The aim is to find the pressure at which TaVSe5 (I4mm) has a density of states near the Fermi level of 0.557 states/eV per atom, to within 0.005 states/eV per atom. Runs are made with PBEsol in GPAW. The calculations are limited to 0, 2, 4 and 8 GPa, and no other settings are possible.

A first calculation at 0 GPa gives 0.656 states/eV per atom. First run: extreme setting, value too high. Only the settings on one side remain, so 2 GPa comes next. Result: 0.625 states/eV per atom. The linear estimate from the last two runs is about 6.4 GPa. The nearest setting that can be used is 8 GPa. It gives 0.557 states/eV per atom. The result falls within the tolerance. No further runs are needed.